For CrPtS4 (P2/m), the biaxial strain in the (100) plane is sought at which the density equals 5.49 g/cm³ within 0.01 g/cm³. The search uses rVV10 as implemented in the unnamed plane-wave code. Runs may be carried out at 0, +1, +2 and +3 %, and at no other settings.

The first run, at 0 %, gives 5.65 g/cm³. The value so far is too high. Since stretching a crystal usually lowers its density, the next setting lies on the side this indicates, and +1 % gives 5.60 g/cm³.

Fitting a straight line to the last two results puts the target at roughly +3.2 %. The closest setting that can be used is +3 %, and it gives 5.49 g/cm³. With this the target of 5.49 g/cm³ is met to within tolerance, and no further runs are needed.

The runs described above are listed in the table below in the order in which they were carried out.

```
strain (%)	density (g/cm³)
0	5.65
1	5.60
3	5.49
```